**Locating the biaxial strain in the (11-20) plane at which TiNb2MoN4 (P3m1) attains a target mean nearest-neighbour distance**

The question addressed is which biaxial strain in the (11-20) plane brings the mean nearest-neighbour distance of TiNb2MoN4 (P3m1) to 2.1875 Å, within 0.0010 Å. Answers are obtained from PBE calculations carried out in VASP 6.6.1. Within this study, a crystal can be evaluated at -1, -0.5, 0, +0.5 and +1 % only.

A first calculation is made at 0 % and returns 2.1851 Å. The result up to this point is too low. Given that stretching a crystal usually moves its atoms apart, the setting +1 % is examined next. It gives 2.1910 Å. The last two results, joined by a straight line, point to about +0.41 %. Calculation at the nearest available setting, +0.5 %, returns 2.1882 Å. The result lies within the tolerance, so the search is concluded.